# Choice of a crystal among films that contain silicon by work function

Which of 10 films that contain silicon has a work function of 4.305 eV, within 0.040 eV? The work function is calculated with r2SCAN in the unnamed code, one candidate at a time.

From earlier calculations, the candidates have the following values of mean nearest-neighbour distance:

| candidate | crystal structure | film | mean nearest-neighbour distance (Å) |
|---|---|---|---|
| NiSi2(311) | fluorite | 9.8 Å | 2.2859 |
| ThOsSi3(100) | I4mm | 8.4 Å | 2.4991 |
| WMoSi2Ge2(010) | Amm2 | 9.2 Å | 2.5342 |
| TiSi(110) | Pnma | 7.9 Å | 2.4403 |
| Al2Ni9Si16(311) | – | 15 Å, Al at the surface | 2.2839 |
| Ni9Si16Sn2(311) | – | 15 Å, Sn at the surface | 2.2919 |
| ThAu2Si2(100) | I4/mmm | 8.6 Å | 2.6093 |
| Ni9Si16Ge2(311) | – | 15 Å, Ge at the surface | 2.2895 |
| BaPtSi3(100) | I4mm | 6.6 Å | 2.6232 |
| PtSi(110) | Pnma | 4.5 Å | 2.3435 |

For films that contain silicon, earlier results link a larger mean nearest-neighbour distance to a smaller work function in most cases. The choice of the next candidate follows this trend. The calculation for Ni9Si16Sn2(311) comes first and yields 4.404 eV. Since the value lies above the target, PtSi(110) is chosen next for its larger mean nearest-neighbour distance of 2.3435 Å. It yields 5.064 eV. Against the rule of thumb, PtSi(110) moved the result away from the target. The mean nearest-neighbour distance alone does not decide the outcome. Since the value lies above the target, WMoSi2Ge2(010) is chosen next for its larger mean nearest-neighbour distance of 2.5342 Å. It yields 4.323 eV. The result lies within the tolerance, so this crystal is the one sought. The search took three runs.